At which thickness of a film with (110) faces does the minimum direct gap of InN (zinc blende) reach 0.48 eV, within 0.03 eV? Calculations with PBE in GPAW answer this. We can compute results at 3.6, 5.4, 7.1 and 8.9 Å, and at no other setting.

First, a run at 7.1 Å. It gives 0.67 eV.

This is too high. One run does not show which way to go. So a second run is made at 5.4 Å. It gives 0.77 eV.

That step made things worse. The next run is on the other side, at 8.9 Å, and gives 0.49 eV.

The value falls within the tolerance. The search took three runs in all.